We ask at which share of S replaced by Se the mean nearest-neighbour distance of PtS (rock salt) reaches 2.491 Å, within 0.006 Å, and answer with PBEsol calculations in VASP. Runs are available at 0, 25, 50, 75 and 100 % and at no other setting.

At 50 %, the first calculation yields 2.549 Å. The result is too high. One point does not fix the direction, so we test 100 %, which yields 2.605 Å. The last step goes the wrong way, so we try 25 %, on the other side. It gives 2.520 Å. The value moves toward the target without reaching it, so the next run goes further, to 0 %, and yields 2.487 Å. The result lies within the tolerance, which ends the search after four runs.